**A search among crystals of space group I4/mmm for a given maximum atomic spin moment**

The task is to find, among 10 crystals of space group I4/mmm, one with a maximum atomic spin moment of 3.32 μB ± 0.10 μB. Candidates are calculated one by one with PBEsol in SIESTA 5.4.2. The geometries come from an earlier relaxation with r2SCAN. The table below gives the density of states near the Fermi level of each candidate, taken from earlier calculations.

| candidate | DOS within 0.2 eV of the Fermi level (states/eV per atom) |
|---|---|
| Y2NiO4 | 0.22 |
| Fe2NiPt5 | 1.00 |
| Sc2NiO4 | 0.20 |
| CrIn2F4 | 0.30 |
| Fe2PdPt5 | 1.08 |
| Ga2NiO4 | 0.29 |
| In2FeF4 | 0.73 |
| MnFe2Pt5 | 0.88 |
| La2NiO4 | 0.23 |
| Ba2Fe2H2Se2O | 0.34 |

Earlier results on crystals of space group I4/mmm give a trend. Where the density of states near the Fermi level is higher, the maximum atomic spin moment is mostly larger. The choice of candidate follows it.

The first candidate is Ga2NiO4. Its maximum atomic spin moment comes out at 0.41 μB. This is below the target. A candidate with a higher density of states near the Fermi level is needed, and Fe2NiPt5 (1.00 states/eV per atom) is chosen. It gives 3.20 μB. A straight line through the last two results puts the target at a density of states near the Fermi level of about 1.03 states/eV per atom. Of the candidates left, Fe2PdPt5 is closest, at 1.08 states/eV per atom. It gives 3.27 μB. This crystal is the one sought. No further candidates need checking.